Among 10 crystals that contain oxygen, we look for one whose transverse speed of sound comes to 4.10 km/s, allowing 0.08 km/s. The transverse speed of sound is obtained with r2SCAN+rVV10 in the unnamed code, candidate by candidate.

Already available for all candidates is the mean atomic mass, listed in the following table.

| candidate | structure | mean atomic mass (u) |
|---|---|---|
| YScAl2O6 | R3 | 28.4 |
| MgZnGe2O6 | R3 | 33.1 |
| Ba2NbAlO6 | Fm-3m | 49.1 |
| ZnBe3O4 | I-42m | 19.6 |
| ScAlGa2O6 | P-6m2 | 30.7 |
| NbAlO4 | Pbcn | 30.6 |
| ScTaO4 | Pnc2 | 48.3 |
| YAlO3 | cubic perovskite | 32.8 |
| TiSnPb2O6 | P4mm | 67.7 |
| AlInO3 | cubic perovskite | 38.0 |

In the search that follows, one guide is the trend seen earlier for crystals that contain oxygen: where the mean atomic mass is higher, the transverse speed of sound is mostly lower.

1. The first candidate is TiSnPb2O6, whose transverse speed of sound comes out at 2.74 km/s.
2. The result lies below the target. The next candidate therefore has a lower mean atomic mass, namely ScTaO4 at 48.3 u, and gives 3.38 km/s.
3. Fitting a straight line to the last two results gives about 26.5 u as the mean atomic mass for the target. With 28.4 u, YScAl2O6 is the nearest candidate left, and it comes out at 4.61 km/s.
4. A linear estimate from the two latest results places the target near a mean atomic mass of 36.7 u. Among the remaining candidates, AlInO3 (38.0 u) is closest, and its result is 4.06 km/s.

Since this falls within the tolerance, the search is complete and this crystal is the answer.